### Finding the biaxial strain in the (010) plane that gives CaCdPtSn (Amm2) the wanted in-plane stress

I looked for the biaxial strain in the (010) plane that brings the in-plane stress of CaCdPtSn (Amm2) to 2.6 GPa, within 0.3 GPa, using PBEsol in VASP. For reference, the setup only allows runs at -3, -1.5, +1.5 and +3 %.

Starting at -1.5 %, the result is -1.9 GPa.

The value so far is too low. Since more stretching needs more tensile stress, the next setting to try is +3 %, which gave 2.7 GPa.

That sits within the tolerance of the target, so no further runs are needed. Total: two runs.

Between the calculated settings, interpolation puts exactly 2.6 GPa at around +2.90 %.